## NbP (I4_1md): share of Nb replaced by Ta required for a target density

For NbP (I4_1md), the share of Nb replaced by Ta giving a density of 7.69 g/cm³ within 0.20 g/cm³ is located with MACE-MPA-0 calculations in MACE. The accessible settings are limited to 0, 25, 50, 75 and 100 %.

A first run at 75 % gives 10.18 g/cm³.

Too high, but with one run the direction is unknown. A second run at 100 % gives 11.35 g/cm³.

A straight line through the last two runs reaches the target at about 22 %. The nearest available setting, 25 %, gives 7.81 g/cm³.

This meets the target within tolerance, which ends the search.